# Which of the films with (100) faces has the wanted ionisation energy?

Among 11 films with (100) faces, the one with an ionisation energy of 4.8 eV is to be found, to within 0.1 eV. The candidates are calculated one at a time in the unnamed plane-wave code with PBE.

The band gap of each candidate is known from earlier calculations and is listed in the following table.

| candidate | crystal structure | film | band gap (eV) |
|---|---|---|---|
| Sn4PbTe4Se(100) | I4mm | 6.8 Å | 0.25 |
| Al4GaP5(100) | Imm2 | 3.9 Å | 2.25 |
| CuAsS(100) | Pnma | 11.4 Å | 0.22 |
| Lu2Si3N4O3(100) | P-42_1m | 3.8 Å | 2.41 |
| LiSiNO(100) | Pca2_1 | 13.1 Å | 3.59 |
| SiGe2Pb(100) | Pmn2_1 | 8.4 Å | 0.20 |
| LaAgSO(100) | P4/nmm | 4.1 Å | 1.43 |
| VMnO4(100) | Pmn2_1 | 8.6 Å | 0.22 |
| ZnSnN2(100) | Pca2_1 | 8.9 Å | 0.16 |
| AlGaO3(100) | C2/m | 6.0 Å | 3.07 |
| In3Cu5O4(100) | P2 | 4.5 Å | 0.45 |

From earlier results it is known that, for films with (100) faces, the ionisation energy is mostly higher when the band gap is larger. This rule, which is limited to films with (100) faces, is followed here.

To begin with, the ionisation energy of CuAsS(100) is calculated. It is 4.4 eV. The value is too low. The next candidate is therefore Sn4PbTe4Se(100), whose band gap of 0.25 eV is larger, and 4.4 eV is found for it. The result lies below the target. For this reason In3Cu5O4(100) is taken next, as its band gap is larger (0.45 eV). A value of 4.2 eV is obtained. For In3Cu5O4(100), the result moved away from the target rather than towards it. It can be seen that band gap is not the only thing that matters. The search is therefore carried on. A larger band gap should bring the value up, so LaAgSO(100) is chosen, with 1.43 eV. Its result is 4.8 eV. The target, 4.8 eV, is met within the tolerance, so the search ends with this crystal after four runs.